# On the pressure required for a given density of NaI (rock salt)

To find the pressure at which NaI (rock salt) has a density of 3.37 g/cm³ (within 0.07 g/cm³), I ran a series of PBEsol calculations in the unnamed plane-wave code. The available settings are limited to -2, -1, 0, 0.3, 0.7, 1.5, 3, 5, 7.5 and 10 GPa, so the answer has to be taken from among these.

At 0 GPa, the calculation gives 3.79 g/cm³. Because pressure raises the density, and the current value is too high, the appropriate next step is −1 GPa. The run there gives 3.54 g/cm³. Linearly, the target would be reached at about −1.68 GPa. The nearest setting available is −2 GPa, and it yields 3.17 g/cm³. Neither −2 GPa nor −1 GPa gives a result within the tolerance, although the target of 3.37 g/cm³ lies between their results and the two are neighbouring settings. The search therefore ends with no match. The better of the two is −1 GPa, at 3.54 g/cm³, and a straight line between the results would meet the target near −1.46 GPa.